### Finding a crystal with a target minimum direct gap among crystals of space group P-4m2

This search goes through 9 crystals of space group P-4m2 to find one whose minimum direct gap is 2.50 eV, within 0.08 eV. Candidates are run one at a time with SCAN in GPAW. Earlier calculations give the mean nearest-neighbour distance of each candidate, listed in the table below.

<table>
<tr><th>candidate</th><th>mean nearest-neighbour distance (Å)</th></tr>
<tr><td>Si3Sn</td><td>2.43</td></tr>
<tr><td>GaAlSb2</td><td>2.65</td></tr>
<tr><td>GaAlAs2</td><td>2.45</td></tr>
<tr><td>LaNbO4</td><td>2.14</td></tr>
<tr><td>Ga2AsP</td><td>2.40</td></tr>
<tr><td>YNbO4</td><td>2.08</td></tr>
<tr><td>GaAlP2</td><td>2.37</td></tr>
<tr><td>GaAlN2</td><td>1.91</td></tr>
<tr><td>LuNbO4</td><td>2.06</td></tr>
</table>

The search is guided by a trend seen in earlier results for crystals of space group P-4m2. Those with a larger mean nearest-neighbour distance mostly have a smaller minimum direct gap.

Our first calculation, for Ga2AsP, gives a minimum direct gap of 1.43 eV. Since the value is too low, we pick LaNbO4, whose mean nearest-neighbour distance is smaller at 2.14 Å. The calculation gives 2.55 eV. This is the crystal the search was looking for.